# Search among sheets that contain selenium for a wanted energy above the bulk

This search went through 12 sheets that contain selenium to find one with an energy above the bulk of 0.32 J/m², within 0.01 J/m², with the energy above the bulk obtained for each candidate in turn from rev-vdW-DF2 calculations in Quantum ESPRESSO. The layer spacing of each candidate was already known from earlier calculations and is listed below.

| candidate | form | layer spacing (Å) |
|---|---|---|
| GaIn5Se4S2 | 2 layers | 8.311 |
| CdSiTe2Se | 2 layers | 10.273 |
| PtSeS | 2 layers | 5.139 |
| ZrSe2 | 3 layers | 6.164 |
| Bi2Se3 | 3 layers | 9.650 |
| AgBiP2Se6 | 2 layers | 6.726 |
| MoSe2 | 5 layers | 6.545 |
| CdPSe3 | 2 layers | 6.712 |
| In2TeSe | 3 layers | 8.592 |
| Ge2Sb2Se5 | 2 layers | 16.052 |
| ZrHf3Se8 | 2 layers | 6.199 |
| Ge2TeSe | 3 layers | 5.827 |

The choice of the next candidate followed earlier results for sheets that contain selenium, in which a larger layer spacing was mostly accompanied by a lower energy above the bulk.

The search began with CdSiTe2Se. Its energy above the bulk was calculated as 0.34 J/m². Because the last result was too high, Ge2Sb2Se5, with a larger layer spacing of 16.052 Å, was calculated next and gave 0.32 J/m². This was the crystal we had been looking for, and the search ended there.